**Screening crystals that contain mercury for a chosen minimum direct gap**

This part of the report searches 13 crystals that contain mercury for one with a minimum direct gap of 1.650 eV, within 0.050 eV, and the minimum direct gap of each candidate is calculated in turn with LDA in SIESTA. For the structures, I used geometries that had been relaxed earlier with PBE. Since the mean atomic mass is already available for every candidate, it is given in the following table.

```
candidate    structure  mean atomic mass (u)
Ba2ZnHgO4           P2                  75.6
HgSnPb4Te6       P-3m1                 159.5
Zn3HgS4           P3m1                  65.6
In2HgS4          P-42m                  79.8
Mg2Cd3HgTe6         Cm                 112.7
GaHgSe2          I-42m                 107.1
CdHgS2            P3m1                  94.3
Al2HgS4          P-42m                  54.7
Ga2HgS4          P-42m                  66.9
Sc2HgS4          P-42m                  59.8
HgTe            P3_221                 164.1
HgSnPb4S6        P-3m1                 111.7
MgCd3HgTe5        Imm2                 120.0
```

For crystals that contain mercury, earlier results indicate that a higher mean atomic mass usually goes together with a smaller minimum direct gap. This helped in deciding which candidate to try.

The search begins with HgSnPb4Te6, for which the calculation gives 0.664 eV.

As this is too low, a crystal with a lower mean atomic mass was needed, so In2HgS4 (mean atomic mass of 79.8 u) came next and gave 0.973 eV.

The value is below the target, so the search moves to a candidate with a lower mean atomic mass. This is Al2HgS4, whose mean atomic mass is 54.7 u, and it gives 1.644 eV.

That is within the tolerance, which identifies this crystal as the one being searched for.